# Finding the right share of Mg replaced by Cd for the density of MgCl2 (CdI2 type)

The density of MgCl2 (CdI2 type) should come to 4.094 g/cm³, within 0.080 g/cm³. The question is which share of Mg replaced by Cd achieves this, and PBE+D3(BJ) calculations in VASP settle it. Runs were possible at a fixed set of values, namely 0, 33.3, 66.7 and 100 %.

At 33.3 %, the first calculation yields 2.991 g/cm³. The result lies below the target. A second run, at 66.7 %, is needed to find the direction. It yields 3.546 g/cm³. A linear estimate from the last two runs puts the target near 100 %. We run at 100 %, the nearest setting. The result is 4.074 g/cm³. The value falls within the tolerance. With three runs, the search is complete.